For Y2C3N6 (C2/m), the biaxial strain in the (001) plane is changed until the in-plane stress comes to -2.2 GPa, within 0.4 GPa. Method: PBEsol. Program: the unnamed code. Runs are available only at -2.4, -1.2, +1.2 and +2.4 %.

First run: +1.2 %, giving 1.9 GPa.

The value so far is too high. Since more stretching needs more tensile stress, the next setting is -2.4 %. It gives -4.4 GPa.

By a straight line through the last two results, the target lies near -1.1 %. So the next run is at -1.2 %. It gives -2.1 GPa.

This is within the tolerance. The search ends.